We look among 13 films that contain tellurium for one with an electron affinity of 3.513 eV, to within 0.030 eV. Each candidate is calculated separately with PBE in Quantum ESPRESSO 7.5.

Earlier calculations give the following values of band gap for the candidates:

| candidate | crystal structure | film | band gap (eV) |
|---|---|---|---|
| SrCdGeTe4(100) | P-42m | 21.0 Å | 0.26 |
| AgInTe2(11-20) | R3m | 4.7 Å | 1.47 |
| ZnHg4Te5(100) | I-4m2 | 4.6 Å | 1.29 |
| Zn5Te2Se2S(11-20) | R3m | 6.2 Å | 1.83 |
| SnPb2TeS2(11-20) | P3m1 | 4.3 Å | 1.38 |
| ZnCd2Te3(100) | I-4m2 | 9.1 Å | 1.43 |
| AlCuTe2(11-20) | R-3m | 8.0 Å | 1.87 |
| Zn2BeHg2Te5(11-20) | R3m | 8.8 Å | 1.13 |
| Cd4HgTe5(100) | Imm2 | 7.0 Å | 1.26 |
| BiSb3Te4S2(010) | Cm | 8.3 Å | 1.09 |
| SnPbTeS(11-20) | R3m | 4.4 Å | 1.29 |
| MgZn4Te5(11-20) | R3m | 8.8 Å | 1.84 |
| MgZn3Te2S2(11-20) | P3m1 | 8.3 Å | 1.97 |

For films that contain tellurium, previous results indicate that the electron affinity mostly falls as the band gap rises: a larger band gap tends to mean a smaller electron affinity. The choice of candidate follows this trend. The calculation for Zn2BeHg2Te5(11-20), our first candidate, returns 4.022 eV. Since the value is too high, the next choice is AgInTe2(11-20), whose band gap of 1.47 eV is larger. It yields 3.919 eV. To bring the value down toward the target, we try a larger band gap. AlCuTe2(11-20), at 1.87 eV, gives 3.345 eV. A straight line through the last two results suggests a band gap near 1.75 eV. Zn5Te2Se2S(11-20), at 1.83 eV, is the nearest remaining candidate and yields 3.708 eV. Too high. We move to a crystal with a larger band gap, namely MgZn4Te5(11-20) (1.84 eV), which gives 3.516 eV. The calculation for MgZn4Te5(11-20) gives 3.516 eV, which meets the target. We stop here after five runs.